Which pressure gives AlB3As4 (Imm2) a mean nearest-neighbour distance of 2.047 Å, within 0.001 Å? Runs with LDA in CP2K settle it. Runs are possible only at the following settings: 0, 1.5, 3 and 4.5 GPa.

Starting at 0 GPa gives 2.068 Å. 1.5 GPa comes next, because pressure usually brings the atoms closer together and the value so far is too high. It gives 2.061 Å.

A linear estimate from the last two runs puts the target near 4.5 GPa. The closest setting, 4.5 GPa, gives 2.047 Å. This meets the target of 2.047 Å within the tolerance, and the search ends after three runs.